At which biaxial strain in the (0001) plane does the mean nearest-neighbour distance of AlAg (WC type) reach 2.741 Å, within 0.001 Å? Calculations with LDA in VASP answer this. Calculations are available only at -1.6, -0.8, 0, +0.8 and +1.6 %.

Starting at 0 % gives 2.738 Å. Since the result is too low and the direction is not yet known, a second run at +1.6 % follows, giving 2.728 Å.

A straight line through the last two runs reaches the target at about -0.48 %. The nearest available setting, -0.8 %, gives 2.741 Å. The result is within the tolerance, so the search stops here, after three runs.